**Finding a target Young's modulus among crystals of space group Cm that contain arsenic**

The task is to find which of 13 crystals of space group Cm that contain arsenic has a Young's modulus of 35.7 GPa, within 2.0 GPa. We calculate the Young's modulus one candidate at a time with SevenNet-l3i5+D3(BJ) in SevenNet. Earlier calculations supply the formation energy for every candidate. The table collects these values.

```
candidate     formation energy (eV/atom)
Al3In5As4P4                        −0.29
AlGa2As3N6                         −0.24
Al3Ga5As4P4                        −0.42
Al2GaInSbAs3                       −0.24
GaIn5Sb5As                         −0.06
AlGa4As4P                          −0.36
BiSb2AsTe4S2                       −0.18
Al3InSbAs3                         −0.27
AlGa2InSbAs3                       −0.22
GaIn5Sb3As3                        −0.11
GaIn5SbAs5                         −0.16
GaIn5As6                           −0.19
AlIn4As4P                          −0.24
```

Earlier results for crystals of space group Cm that contain arsenic show that a higher formation energy mostly goes with a lower Young's modulus. This guides the choice of the next candidate.

The search begins with Al3InSbAs3. Its Young's modulus comes out at 65.2 GPa. The result exceeds the target. We move to a higher formation energy and take GaIn5Sb3As3 (−0.11 eV/atom), which yields 43.7 GPa. To bring the value down, we pick a crystal with a higher formation energy, GaIn5Sb5As at −0.06 eV/atom. It gives 36.3 GPa. The result lies within the tolerance, so this is the crystal we look for, found after three runs.